**The minimum direct gap across crystals that contain gallium: a search for one value**

We search 15 crystals that contain gallium for a minimum direct gap of 0.388 eV, within 0.090 eV, calculating one candidate at a time with revPBE in SIESTA. We already know the volume per atom of each candidate from previous calculations. The values are as follows.

```
candidate         volume per atom (Å³)
AlGa2InO6 (R3)                  10.685
LuGa3O6 (R3)                    11.328
YScGaN3 (I4mm)                  12.697
Ga2AsP (P3m1)                   23.148
Ga2O3 (R-3c)                    10.405
Sc3GaN4 (P-43m)                 14.222
GaN (wurtzite)                  12.104
Y3GaN4 (P-43m)                  17.004
Al6GaP7 (R3m)                   21.259
AlGa5P6 (Cm)                    21.572
ScGaN2 (R-3m)                   10.880
Ga2InAsP2 (Imm2)                24.538
AlGa5N6 (Cm)                    11.864
AlGaIn4N6 (Cm)                  14.757
GaAl3N4 (P-43m)                 11.063
```

Earlier results for crystals that contain gallium show that those with a larger volume per atom mostly have a smaller minimum direct gap. We use this to guide the choice. For LuGa3O6, our first candidate, the minimum direct gap is 2.499 eV. That is too high, so we turn to a crystal with a larger volume per atom: AlGa5P6, with 21.572 Å³. It gives 1.412 eV. The value is too high. Next comes Ga2InAsP2, whose volume per atom of 24.538 Å³ is larger, and it gives 0.419 eV. With this crystal the search is complete after three runs, since it is the one we are looking for.